We look for a crystal among 12 films that contain sodium with a surface energy of 0.242 J/m². A result within 0.040 J/m² counts. Each candidate is calculated on its own with PET-OMat-S in UPET. Below is the mean nearest-neighbour distance of each candidate. These numbers are from earlier calculations.

| candidate | crystal structure | film | mean nearest-neighbour distance (Å) |
|---|---|---|---|
| NaYS2(11-20) | R-3m | 6.0 Å | 2.69 |
| Ba3NaN(11-20) | P6_3/mmc | 12.5 Å | 3.03 |
| Na5LiC6(010) | Imm2 | 12.1 Å | 1.89 |
| KNaCl2(11-20) | R-3m | 6.4 Å | 2.86 |
| Na2CdPb(110) | F-43m | 5.3 Å | 3.11 |
| BaNa9(11-20) | P-6m2 | 7.8 Å | 3.64 |
| NaSbSeS(11-20) | R3m | 10.2 Å | 2.63 |
| Cs2NaInCl6(110) | Fm-3m | 11.1 Å | 2.78 |
| NaCrSe2(11-20) | R-3m | 5.6 Å | 2.59 |
| Na2Pt(10-10) | P6_3/mmc | 16.9 Å | 2.81 |
| NaNiO2(100) | C2/m | 5.0 Å | 1.95 |
| NaScO2(11-20) | R-3m | 9.4 Å | 2.12 |

For films that contain sodium, earlier results show that the mean nearest-neighbour distance and the surface energy mostly move in opposite ways. So a larger mean nearest-neighbour distance points to a lower surface energy. I chose candidates with this in mind.

First we calculate Na5LiC6(010). It gives 0.393 J/m².

Since the result is too high, we look for a larger mean nearest-neighbour distance. NaNiO2(100) has 1.95 Å. Its result is 1.062 J/m².

The result for NaNiO2(100) moved away from the target. This goes against the rule of thumb. So mean nearest-neighbour distance is not all that counts. We continue the search. Since the result is too high, we look for a larger mean nearest-neighbour distance. Ba3NaN(11-20) has 3.03 Å. Its result is 0.105 J/m².

We draw a straight line through the last two results. It meets the target at a mean nearest-neighbour distance of about 2.88 Å. The nearest remaining crystal is KNaCl2(11-20) (2.86 Å). Its result is 0.252 J/m².

It meets the target within the tolerance. The search needed four runs to find this crystal.